### A search over biaxial strain in the (001) plane for a chosen density of Si2GeSn3N8 (C2)

For Si2GeSn3N8 (C2), the question was at which biaxial strain in the (001) plane its density would equal 5.752 g/cm³, to within 0.010 g/cm³. Runs with PBEsol in GPAW were made to answer it. Runs could be performed only at -1.5, -0.75, 0, +0.75 and +1.5 %.

The search began at +1.5 %, which gave 5.633 g/cm³. Because stretching a crystal usually lowers its density, and the value obtained so far was too low, the appropriate next setting was +0.75 %. It gave 5.693 g/cm³. Drawing a straight line through the last two results placed the target near +0.01 %. The closest setting available was 0 %, and it gave 5.755 g/cm³. Since this fell within the tolerance, the search stopped after three runs.